For 16 crystals of space group R-3 that contain oxygen, the question is which one reaches a bulk modulus of 117 GPa within 4 GPa. One candidate after another is calculated with CHGNet 0.3.0, using the chgnet package.

For each candidate, the volume per atom is known from earlier calculations and is given here.

```
candidate  volume per atom (Å³)
HfNiO3                   11.517
Ga2O3                    10.602
TiNiO3                   10.377
In6MoO12                 12.764
Li2TaNbO6                11.079
Mn3SeO6                  11.818
La2CdNiO6                12.916
Al2O3                     9.208
Y2ZnNiO6                 11.091
KSbO3                    16.083
Li2TaSbO6                10.885
Mn3SO6                   11.049
NaSbO3                   13.570
LiNbO3                   11.689
Li2NbSbO6                10.980
Sr3TeO6                  15.513
```

Guided by earlier results for crystals of space group R-3 that contain oxygen, in which a larger volume per atom mostly came with a lower bulk modulus, the search picks its candidates accordingly. Calculation begins with In6MoO12, which gives 133 GPa. The value is above the target. Moving to a larger volume per atom, the search turns to NaSbO3 (13.570 Å³), which gives 62 GPa. A linear estimate puts the target at a volume per atom of about 12.946 Å³. Of the remaining crystals, La2CdNiO6 is nearest, at 12.916 Å³, and it yields 132 GPa. The search ended without a match. Based on the results gathered and the rule that guided the search, the wanted crystal was expected to have a volume per atom between 12.916 Å³ and 13.570 Å³, yet none of the untried candidates fell within that range. The closest result was that of La2CdNiO6, at 132 GPa.